Finding the share of Fe replaced by Al that gives FeCo (CsCl type) the wanted density

The question is at which share of Fe replaced by Al the density of FeCo (CsCl type) reaches 7.233 g/cm³, within 0.100 g/cm³. I answered it with PBE calculations in VASP 6.6.1. At the moment the only settings I can compute are 0, 25, 50, 75 and 100 %.

At 75 %, the first result is 6.694 g/cm³. That lies below the target. A second run at 100 % was needed to find the direction. It gives 6.157 g/cm³. From the last two runs, a linear estimate gives about 50 %. The closest available choice is 50 %. The result there is 7.211 g/cm³. That is close enough to the target of 7.233 g/cm³, and I stopped there.